Which of 14 crystals of 5 elements has a Young's modulus of 132.58 GPa, within 10.00 GPa? I calculated the Young's modulus with PET-OMat-S in UPET, one candidate at a time.

The following table shows, for every candidate, the volume per atom known from earlier calculations.

| candidate | structure | volume per atom (Å³) |
|---|---|---|
| CoNiPdWSi8 | R3m | 14.5 |
| Sc2Al4GaBN8 | I-4m2 | 11.1 |
| ZrHfTiAlN | Pmma | 16.2 |
| Hf2Nb2PC2N | I4/mmm | 13.2 |
| SrLiAl2InP4 | P-42m | 24.0 |
| Al3Ga3As2PN3 | P31m | 16.7 |
| Ga4Ag4TeSeS6 | P1 | 23.6 |
| Zn4Cd4TeSeS6 | Fmm2 | 24.6 |
| TaNbVC2N | Pm | 11.2 |
| Al3Ga2InAs5P | Cm | 24.1 |
| Nb3Co3Si2GeSn | Pm | 15.8 |
| Mg4SiGeSn2N8 | P1 | 12.9 |
| Al3GaB2As4P2 | Cm | 19.1 |
| LaEuVPO8 | I-4m2 | 14.6 |

I relied on a trend seen in earlier results for crystals of 5 elements: where the volume per atom is larger, the Young's modulus mostly falls.

For the first candidate, TaNbVC2N, the Young's modulus is 306.50 GPa.

The result lies above the target, so the next candidate was Al3GaB2As4P2, with a larger volume per atom of 19.1 Å³. Its result is 126.43 GPa.

This is the crystal sought, with a value that matches 132.58 GPa within the tolerance.